## Adjusting strain along [0001] under uniaxial stress to obtain a given density for Si3Ge (R3m)

Using VASP 6.6.1 with PBEsol, I determine at which strain along [0001] under uniaxial stress the density of Si3Ge (R3m) is 3.18 g/cm³, to within 0.01 g/cm³. The set of settings I can compute is fixed to -2.4, -1.2, 0, +1.2 and +2.4 %, and no other setting can be checked.

The first run, at 0 %, gives 3.15 g/cm³. The last run left the value too low. Given that stretching a crystal usually lowers its density, the next setting should be -1.2 %. With it I get 3.18 g/cm³. This is within the tolerance, so I stop here.